Goal: among 13 crystals that contain zinc, find one with a band gap of 4.1 eV (tolerance 0.2 eV). Each candidate is calculated separately in GPAW at the HSE06@PBE level. Before these calculations, all structures had been relaxed using PBE.

Known mean atomic masses of the candidates:

| candidate | structure | mean atomic mass (u) |
|---|---|---|
| CaZnIN | R3m | 61.6 |
| Zn5Cd3O8 | Pm | 49.5 |
| MgZn3Cd2O6 | R3 | 45.1 |
| SrMgZnN2 | P2/m | 41.1 |
| Mg3ZnO4 | Pm-3m | 25.3 |
| ZnCd3Te2Se2 | P3m1 | 102.0 |
| MgZnSi2N4 | Pc | 25.2 |
| ZnCd2Te3 | P6_3mc | 112.2 |
| ZnCd3Te3Se | R3m | 108.0 |
| Na2ZnS2 | P2_1/c | 35.1 |
| CdZnS2 | F-43m | 60.5 |
| ZnGa2S4 | Aem2 | 47.6 |
| Ta2ZnO6 | P4_2/mnm | 58.1 |

For crystals that contain zinc, earlier results link a higher mean atomic mass with a smaller band gap in most cases. Candidates are picked with this in mind. For CaZnIN, taken first, the band gap is 0.9 eV. The result lies below the target. The next candidate therefore has a lower mean atomic mass: MgZnSi2N4, at 25.2 u, which gives 4.8 eV. A straight line through the last two results puts the target at a mean atomic mass of about 31.7 u. Nearest among those left is Na2ZnS2 (35.1 u), which gives 3.3 eV. Drawing a straight line through the two latest points gives a mean atomic mass of roughly 29.8 u. Mg3ZnO4, with 25.3 u, is nearest and yields 4.0 eV. Match found. The search ends with this crystal.